The goal is a volume per atom of 15.90 Å³ for Ba2LaRuO6 (P-1), within 0.01 Å³. We vary the biaxial strain in the (100) plane and calculate each setting with MACE-MPA-0+D3(BJ) in MACE 0.3.16. Only -0.5, 0, +0.5 and +1 % are available as settings for the runs.

We begin with 0 %, which gives 15.83 Å³. So far the result is too low. We know that stretching a crystal usually gives it more volume, so the next run uses +1 % and gives 15.98 Å³. A straight line through the last two points meets the target at roughly +0.47 %. At +0.5 %, the nearest setting, we get 15.90 Å³. That is close enough to the target of 15.90 Å³, and the search ends.